Candidates are drawn from 13 crystals that contain selenium, and for each in turn the mean nearest-neighbour distance is calculated with r2SCAN+D3(BJ) in VASP. The aim is a value of 2.46 Å, within 0.02 Å. Each candidate's mean atomic mass, known beforehand, is given in the table below.

| candidate | structure | mean atomic mass (u) |
|---|---|---|
| HfSn2SeS5 | Cm | 72.80 |
| GaIn3Se4 | Pm | 91.26 |
| TiSe5 | Cmcm | 73.79 |
| As4SeS | P-3m1 | 68.45 |
| ReMoSe4 | P-6m2 | 99.67 |
| H2Se | P4_2nm | 27.00 |
| W2Mo2SeS7 | P3m1 | 71.91 |
| In8Te4Se3S | P3m1 | 106.12 |
| Bi2Sb2Se3S3 | R3m | 99.46 |
| HgSe | P3_121 | 139.78 |
| Cu2SeBr2 | Pmmm | 73.17 |
| Sb2Te2Se | Cm | 115.54 |
| Mo2SeS3 | P3m1 | 61.18 |

Within crystals that contain selenium, earlier work shows that a larger mean nearest-neighbour distance is mostly found together with a higher mean atomic mass, and candidates are chosen accordingly.

Bi2Sb2Se3S3 is taken first. Its mean nearest-neighbour distance is 2.78 Å. With the result above the target, HfSn2SeS5 follows, having a mean atomic mass of 72.80 u, which is lower. Its result is 2.56 Å. A straight line through the last two results puts the target at a mean atomic mass of about 60.68 u. Of the candidates left, Mo2SeS3 comes nearest (61.18 u), and it gives 2.42 Å. The straight line through the two most recent results meets the target at a mean atomic mass of about 64.50 u. Nearest of the rest is As4SeS, at 68.45 u, with a result of 2.53 Å. The mean atomic mass of the wanted crystal should lie between 61.18 u and 68.45 u, on the evidence of the results so far and the rule behind the search. No untried candidate is to be found there, so the search stopped after four runs. The nearest result was 2.42 Å, for Mo2SeS3.